The biaxial strain in the (11-20) plane is varied until the calculated volume per atom of CrN (WC type) comes within 0.030 Å³ of 7.830 Å³. All runs use PET-OMAD-S in UPET 0.3.1. Runs are restricted to the settings -2.4, -1.2, 0, +1.2 and +2.4 %.

The first run, at -1.2 %, gives 7.694 Å³. At this stage the result was too low. It is known that stretching a crystal usually gives it more volume. Accordingly, the search moved to +1.2 %, where the calculated value was 7.947 Å³.

A straight line through the last two runs reaches the target at about +0.1 %. The nearest available setting, 0 %, gives 7.817 Å³. This satisfies the tolerance. In total the search comprised three runs.

All calculations described above are summarized below in chronological order.

| strain (%) | volume per atom (Å³) |
|---|---|
| -1.2 | 7.694 |
| 1.2 | 7.947 |
| 0 | 7.817 |